We search 9 crystals that contain mercury for a Debye temperature of 113.91 K. The tolerance is 3.00 K. Candidates are calculated one after the other with PBE in VASP. Known values of mean nearest-neighbour distance from earlier calculations:

| candidate | mean nearest-neighbour distance (Å) |
|---|---|
| ZnHg3Se4 (P-43m) | 2.58 |
| HgReO3 (cubic perovskite) | 2.14 |
| HgBi2 (P6/mmm) | 3.29 |
| HgSe (wurtzite) | 2.71 |
| Zn2CdHg3S6 (P3m1) | 2.47 |
| NaCuHg (P-6m2) | 2.85 |
| YHg (CsCl type) | 3.23 |
| CdHg3Se4 (P-43m) | 2.70 |
| Hg2TeS (R-3m) | 2.89 |

The choice follows a trend from earlier results for crystals that contain mercury: where the mean nearest-neighbour distance is larger, the Debye temperature is mostly lower.

The search begins with NaCuHg, which gives 153.23 K. Too high, so a crystal with a larger mean nearest-neighbour distance is tried: Hg2TeS, at 2.89 Å, which gives 136.89 K. Since the value is too high, we try YHg. Its mean nearest-neighbour distance of 3.23 Å is larger. The result is 193.53 K. The value for YHg moved away from the target. Thus mean nearest-neighbour distance is not the only factor. We go on. Since the value is too high, we try HgBi2. Its mean nearest-neighbour distance of 3.29 Å is larger. The result is 114.70 K. It meets the target within the tolerance. The search ends after four runs.